### Progress on finding the strain along [11-20] under uniaxial stress that gives Si5SnC6 (P3m1) the wanted volume per atom

Our aim was to locate the strain along [11-20] under uniaxial stress at which Si5SnC6 (P3m1) has a volume per atom of 11.31 Å³, allowing a deviation of 0.02 Å³, and we did this through a series of SevenNet-l3i5 calculations in SevenNet. The calculations could only be carried out at -3, -1.5, 0, +1.5 and +3 %, so the answer has to be read from these settings.

A first run at +3 % yielded 11.59 Å³.

The value obtained so far was too high, and since stretching a crystal usually gives it more volume, the search moved to 0 %, which gave 11.43 Å³.

That step was in the right direction but fell short, and going on to -1.5 % gave 11.34 Å³.

Since the previous step moved the right way without reaching the target, the next run was placed further on, at -3 %, giving 11.26 Å³.

The search ended without a setting that meets the tolerance. The target of 11.31 Å³ lies between the results for the neighbouring settings -3 % and -1.5 %, but neither comes close enough, and the nearer of the two is -1.5 % with 11.34 Å³. A straight line between the two results reaches the target at about -2.1 %.

To close this part of the report, the table below sets out each run in the order in which it was made.

| strain (%) | volume per atom (Å³) |
|---|---|
| 3 | 11.59 |
| 0 | 11.43 |
| -1.5 | 11.34 |
| -3 | 11.26 |